**Setting the minimum direct gap of AlB2N3 (Cm) through the choice of strain along [001] under uniaxial stress**

At which strain along [001] under uniaxial stress does the minimum direct gap of AlB2N3 (Cm) come to 4.78 eV, within 0.01 eV? This is determined with G0W0@PBE in VASP. Before the calculations, each structure was relaxed with PBE. Computations were restricted to -1, 0, +1 and +2 %.

The calculation at 0 % comes first and gives 4.68 eV.

Too low, but with one run the direction is unknown. A second run at +2 % gives 4.78 eV. This lies within tolerance, so the search stops after two runs.